For BiFeO3 (R3c), which biaxial strain in the (0001) plane gives a mean nearest-neighbour distance of 2.0664 Å, within 0.0004 Å? We answer this with calculations in MACE 0.3.16, using MACE-MPA-0. The choice of settings is limited to 0, +0.5, +1 and +1.5 %, and no further values can be calculated.

Starting at 0 %, we obtain 2.0632 Å. So far the result is too low. Given that stretching a crystal usually moves its atoms apart, the setting on the side indicated is +1 %, and it yields 2.0692 Å. From the last two runs, a linear estimate places the target near +0.53 %. The run at +0.5 %, the nearest available, yields 2.0663 Å. Since this is close enough to 2.0664 Å, the search ends at this point.